This page records a search for the biaxial strain in the (0001) plane that brings the density of states near the Fermi level of Hf2V3N5 (R-3m) to 0.73 states/eV per atom (tolerance 0.01 states/eV per atom), using PBEsol as implemented in VASP. Calculations are available only at -0.8, 0, +0.8 and +1.6 %.

A first calculation at 0 % gives a value of 0.67 states/eV per atom. Being below the target, the first value does not by itself indicate how to proceed, so +1.6 % is tried next and gives 0.73 states/eV per atom. This value meets the target within the tolerance, and the search is therefore complete.